For MnFeNiPt (Pmm2), we searched for the biaxial strain in the (001) plane that brings the density to 11.61 g/cm³, allowing a deviation of 0.01 g/cm³, using PBE as implemented in the unnamed code. Runs are available at -1.5, -1, -0.5 and 0 % and at no other settings.

At 0 %, the starting point, the result is 11.47 g/cm³. The value so far is too low. Since stretching a crystal usually lowers its density, the next run moved to -0.5 %, which gave 11.53 g/cm³. A straight line through the last two runs reaches the target at about -1.17 %. The nearest available setting is -1 %, which gives 11.59 g/cm³. The direction was right, but the step was too small. A run at -1.5 % gives 11.64 g/cm³. The target of 11.61 g/cm³ is bracketed by the results for -1.5 % and -1 %, adjacent settings, but both miss the tolerance. The best available choice is -1 %, giving 11.59 g/cm³. Drawing a straight line between the two results, the target would be reached at about -1.20 %.